Finding the strain along [100] under uniaxial stress that gives Zr2NbWC4 (C2/m) a chosen uniaxial stress

Our question: at what strain along [100] under uniaxial stress does the uniaxial stress of Zr2NbWC4 (C2/m) reach 10.305 GPa, within 1.000 GPa? We answer it with r2SCAN calculations in VASP 6.6.1. The answer must come from the settings we can actually run. Those are -2.4, -1.2, +1.2 and +2.4 %, and only those.

We begin with a run at +1.2 %. It returns 5.380 GPa. We are too low at the moment. Recall that more stretching needs more tensile stress. This points us to +2.4 %, which gives 10.681 GPa. This is close enough to the target of 10.305 GPa. We stop here. Between the runs, interpolation places exactly 10.305 GPa near +2.31 %.